Which biaxial strain in the (001) plane gives Ti2Pb2P3F3 (Pmmm) a mean nearest-neighbour distance of 2.3286 Å? We accept results within 0.0020 Å. The calculations use SevenNet 0.13.0 with SevenNet-0. The available settings are -4.5, -3, -1.5 and 0 %. Runs at any other setting are not possible.

The first run, at 0 %, gives 2.3398 Å.

So far the result is too high. Because stretching a crystal usually moves its atoms apart, the next setting is -3 %. It gives 2.3162 Å.

We draw a straight line through the last two results. It meets the target near -1.4 %. We run at -1.5 %, the closest setting, and get 2.3273 Å.

That is within the tolerance, so the search stops here.